At which biaxial strain in its plane does the mean nearest-neighbour distance of ScTeCl (single layer) reach 2.7392 Å, within 0.0020 Å? I answer this question with PBEsol calculations in SIESTA. The settings at which I am able to carry out runs are 0, +1, +2 and +3 %.

My first run is at 0 %. The result is 2.7205 Å. My result is too low at this point. Since stretching a crystal usually moves its atoms apart, the next setting should be +2 %. It gives 2.7406 Å. With this I have reached 2.7392 Å within the tolerance, after two runs in all.